# Selecting a crystal from crystals that contain aluminium by its band gap

Using PBEsol in FLEUR, I calculate the band gap of 15 crystals that contain aluminium one at a time until one reaches 0.7 eV within 0.1 eV. The crystal structures used here had been relaxed beforehand with HSE06. The mean atomic mass of all candidates is known beforehand. It is given in the following table.

| candidate | mean atomic mass (u) |
|---|---|
| Lu2ScAlO6 (C2/m) | 51.8 |
| AlAgTe2 (I-42d) | 97.5 |
| Al3GaP4 (Amm2) | 34.3 |
| AlGa2Ag3S6 (P31m) | 56.9 |
| GaAlN2 (Cmmm) | 31.2 |
| AlAuTe2 (I-42d) | 119.8 |
| AlGaTeS2 (Imm2) | 57.7 |
| La2ScAlO6 (C2/m) | 44.6 |
| Sr2TaAlO6 (P4/mmm) | 47.9 |
| AlCuSe2 (I-42d) | 62.1 |
| LaLuAl2O6 (P4/mmm) | 46.4 |
| AlCuS2 (I-42d) | 38.7 |
| ZnAl2SiAs4 (I-42m) | 55.9 |
| AlCdPS (R3m) | 50.6 |
| Ga3AlN4 (Amm2) | 36.5 |

Earlier results for crystals that contain aluminium show that those with a higher mean atomic mass mostly have a smaller value of band gap. I use this to choose the next candidate.

The search begins with La2ScAlO6. Its band gap is 4.0 eV.

That is too high, so I take a crystal with a higher mean atomic mass next: AlAuTe2, whose mean atomic mass is 119.8 u. It gives 0.2 eV.

That is too low, so I take a crystal with a lower mean atomic mass next: AlAgTe2, whose mean atomic mass is 97.5 u. It gives 1.1 eV.

No untried candidate has a mean atomic mass in the window from 97.5 u to 119.8 u, which is where the results and the search rule point. I therefore end the search after three runs. The nearest value came from AlAgTe2: 1.1 eV.